# The bulk modulus of crystals that contain oxygen and the search for a target value

I wanted to find out which of 13 crystals that contain oxygen had a bulk modulus of 119.19 GPa, within 7.00 GPa. The candidates were calculated one at a time with PBE in the unnamed code. For each candidate, the volume per atom was known from earlier calculations. The values were as follows.

\begin{tabular}{lrr}
\hline
candidate & structure & volume per atom (Å³) \\
\hline
HfW3O8 & C2/m & 11.7 \\
CaHfAl2O6 & P4/mmm & 10.0 \\
Ge2N2O & Cmc2\_1 & 14.3 \\
Ca2PbO4 & Pbam & 14.3 \\
MnO & R-3m & 10.9 \\
Mg2Zn3CdO6 & C2 & 12.9 \\
HfO2 & rutile & 12.9 \\
LiAgO & I4/mmm & 13.7 \\
Ga2InCuO4 & P-6m2 & 12.3 \\
Mg4ZnO5 & R-3m & 9.7 \\
CsLiCrO4 & F-43m & 19.9 \\
RbNaH2O2 & Pm & 17.3 \\
MgZnCd2SO3 & Pm & 17.1 \\
\hline
\end{tabular}

Among crystals that contain oxygen, a larger volume per atom had mostly come with a lower bulk modulus in earlier results, so this trend was followed when picking candidates.

The search began with RbNaH2O2. Its bulk modulus came out as 12.60 GPa.

The value was too low. The next candidate therefore had a smaller volume per atom: Mg2Zn3CdO6, with 12.9 Å³, which gave 116.35 GPa.

The result was within the tolerance, so this crystal was the one looked for.